### Screening crystals that contain indium for a target minimum direct gap

Among 9 crystals that contain indium, one with a minimum direct gap of 0.4 eV (tolerance 0.1 eV) is sought. Candidates are calculated one after the other with revPBE in FLEUR. The crystal structures used here had been relaxed beforehand with PBEsol.

To guide the choice, the table below gives the known mean atomic mass of every candidate.

```
candidate	structure	mean atomic mass (u)
ScInO3	R3c	41.6
InCuO2	R-3m	52.6
LuAlIn2O6	R3	52.8
AlInSbAs	Pmm2	84.6
NbInO4	P-4m2	45.3
InAlN2	P4/mmm	42.5
In4TeSeS2	Pm	91.2
Al2InAsP2	P3m1	50.9
GaInP2	P-4m2	61.6
```

Among crystals that contain indium, a higher mean atomic mass has mostly gone together with a smaller minimum direct gap in earlier results. The search uses this as a guide.

Starting with Al2InAsP2, we obtain a minimum direct gap of 1.8 eV. That is above the target, so we choose AlInSbAs, whose mean atomic mass of 84.6 u is higher. It gives 0.3 eV. This is the crystal that was looked for, so the search ends here.